The question addressed here is what pressure gives ZnO (rock salt) a bulk modulus of 243.4 GPa, allowing a deviation of 3.0 GPa. It is answered by calculations with PBEsol in VASP. The available settings are limited to 0, 3, 6 and 12 GPa.

A first calculation at 3 GPa gives a value of 200.8 GPa. The value is too low. To establish which way to move, a further run is made at 0 GPa, with the result 187.1 GPa. From a linear estimate based on the last two runs, about 12.3 GPa is expected to give the target. The calculation is therefore run at 12 GPa and returns 243.7 GPa. The result is within the tolerance, so no further runs are needed. The search required three runs in total.